Using PBE+D3(BJ) in VASP, we search for the strain along [0001] under uniaxial stress that gives TiSnSe4 (P3m1) a density of 5.61 g/cm³, within 0.01 g/cm³. At settings other than 0, +0.75, +1.5 and +2.25 %, no runs could be done.

We start at +2.25 %, which gives 5.58 g/cm³.

Up to this point the value was too low. It is known that stretching a crystal usually lowers its density, so the search moved to +1.5 % and obtained 5.61 g/cm³. The difference from the target is within the tolerance, and the search was complete after two runs.